Task: find the biaxial strain in the (001) plane at which the density of ZnSn3O4 (Pmm2) reaches 5.833 g/cm³ within 0.010 g/cm³, using PBE+D3(BJ) calculations in VASP. The available settings are -2.25, -1.5, -0.75 and 0 %, and no others.

Start at 0 %, which gives 5.800 g/cm³. Stretching a crystal usually lowers its density. With the value too low, the search moves to -1.5 %, which gives 5.946 g/cm³. Bracketed by -1.5 % and 0 %, the target is sought at -0.75 %, which gives 5.872 g/cm³. No setting meets the tolerance. -0.75 % and 0 % are neighbours whose results bracket 5.833 g/cm³, and the closer one is 0 % (5.800 g/cm³). Linear interpolation puts the target near -0.34 %.